### Target lattice parameter a of Al2Ga2SnO8 (C2/m) and the corresponding share of O replaced by Cl

The question is at which share of O replaced by Cl the lattice parameter a of Al2Ga2SnO8 (C2/m) comes to 11.96 Å, within 0.01 Å. It was answered by calculations with PBEsol using the unnamed plane-wave code. The settings available for the runs are limited to 0, 2.5, 4.17 and 6.25 %.

Initially, a value of 12.08 Å was obtained at 4.17 %.

The result exceeds the target. Since one run cannot indicate the direction, a further run was made at 2.5 %, which yielded 12.04 Å.

The last step went in the right direction but not far enough, so the next run was made further on, at 0 %. It gave 11.97 Å.

The value agrees with the target of 11.96 Å within the tolerance, and the search was therefore stopped after three runs.